I want the volume per atom of Zr4Al2CN (P-3m1) to come to 16.832 Å³, within 0.020 Å³, and I search for the strain along [11-20] under uniaxial stress that achieves this with PET-OMat-S calculations in UPET 0.3.1. Runs are available at -4.5, -3, -1.5 and 0 % and at no other setting.

I begin with 0 %, which yields 16.983 Å³.

The value so far is too high. Since stretching a crystal usually gives it more volume, I know which side to search on, and I try -1.5 % next. It gives 16.846 Å³. This is within the tolerance of the target, so I stop here after two runs.